The aim of this part of the work was to locate the pressure for which the density of Zr2CrMo5N8 (P2/m) equals 8.332 g/cm³ within a tolerance of 0.010 g/cm³. The calculations were carried out with MACE-MPA-0 in MACE. Since runs are possible only at 0, 3, 6 and 9 GPa, the answer is restricted to these values.

Starting at 0 GPa, we obtain 8.181 g/cm³. It is known that pressure raises the density. As the current result was too low, this pointed to 3 GPa as the next setting, and the run there gave 8.259 g/cm³.

Drawing a straight line through the last two points suggests that the target is reached at roughly 5.8 GPa. At the nearest available setting, 6 GPa, the calculation yields 8.333 g/cm³. This is close enough to the target of 8.332 g/cm³ to fall within the tolerance, which ended the search.

For completeness, every run discussed in this section is collected in the following table, arranged in the order in which it was carried out.

| pressure (GPa) | density (g/cm³) |
|---|---|
| 0 | 8.181 |
| 3 | 8.259 |
| 6 | 8.333 |